Among 15 crystals that contain germanium, we look for one whose density equals 7.69 g/cm³ within 0.20 g/cm³. SIESTA calculates the density at the PW91 level for one candidate at a time. The table below lists the known mean atomic mass of each candidate.

| candidate | structure | mean atomic mass (u) |
|---|---|---|
| Ge2SnC | P-6m2 | 69 |
| GeBiSbTe4 | I-4m2 | 131 |
| Si2GeSn | R3m | 62 |
| Si2GeSnO8 | P1 | 31 |
| Li2GeO3 | Cmc2_1 | 22 |
| Mo2SiGe3 | Pm | 73 |
| Co4SiGe | P-6m2 | 56 |
| SrCa2Ga3Ge3H3 | R3 | 50 |
| Co2Ni2Si3Ge | Pm | 49 |
| GeC2O6 | C222 | 21 |
| Si2GeSnO8 | C2 | 31 |
| Ni2Pt2Si3Ge | Pm | 83 |
| SiGe2Pb3 | P3m1 | 132 |
| CsGeCl3 | cubic perovskite | 62 |
| Na2Mg2GeSe | Pmm2 | 41 |

Within crystals that contain germanium, a higher mean atomic mass mostly means a higher density, as earlier results show. This trend steers the selection.

Starting with Si2GeSnO8 (P1), we obtain 3.49 g/cm³.

The value undershoots, so we select Ni2Pt2Si3Ge, whose mean atomic mass of 83 u is higher. This gives 9.60 g/cm³.

A straight line through the last two results puts the target at a mean atomic mass of about 67 u. The closest remaining candidate is Ge2SnC, at 69 u, and it gives 5.57 g/cm³.

From the last two results, a linear estimate gives a mean atomic mass of about 76 u. The closest candidate left is Mo2SiGe3 (73 u), which gives 7.64 g/cm³.

That result matches the target within the tolerance, and this crystal is the one the search looks for.